# Identifying a crystal with the required surface energy among films with (010) faces that contain nitrogen

The aim is to identify which of 11 films with (010) faces that contain nitrogen has a surface energy of 1.0 J/m², within 0.1 J/m². The surface energy is calculated for one candidate at a time, using PBE in GPAW.

Earlier calculations provide the mean nearest-neighbour distance for every candidate, as summarised in the following table.

```
candidate,crystal structure,film,mean nearest-neighbour distance (Å)
YIn2N3(010),Immm,9.7 Å,2.3337
Sc2AlN3(010),Immm,4.5 Å,2.0928
YScInN3(010),Imm2,7.1 Å,2.2921
B5P3N2(010),Imm2,14.8 Å,1.7028
YAl3N4(010),Cm,4.9 Å,1.8881
Si2GeN4(010),P2_1/m,4.5 Å,1.7156
Sc2AlInN4(010),C2/m,6.4 Å,2.0205
Ge2SiN4(010),P2_1/m,4.6 Å,1.7540
Ti2NbN3(010),Immm,4.3 Å,2.1073
HfTi2N3(010),Immm,4.4 Å,2.1119
ZnSiN2(010),Pna2_1,12.6 Å,1.8025
```

The selection of candidates is guided by earlier results for films with (010) faces that contain nitrogen, in which a larger mean nearest-neighbour distance mostly goes with a lower surface energy.

The first candidate is Ge2SiN4(010), whose surface energy comes out as 2.2 J/m². The target has been exceeded, which calls for a larger mean nearest-neighbour distance. The next candidate is YIn2N3(010), with 2.3337 Å, and the result is 0.8 J/m². From the last two results, a linear estimate indicates a mean nearest-neighbour distance of approximately 2.2509 Å. The next candidate is therefore YScInN3(010) (2.2921 Å), with the result 0.9 J/m². This is the crystal that was sought, and the search concludes here.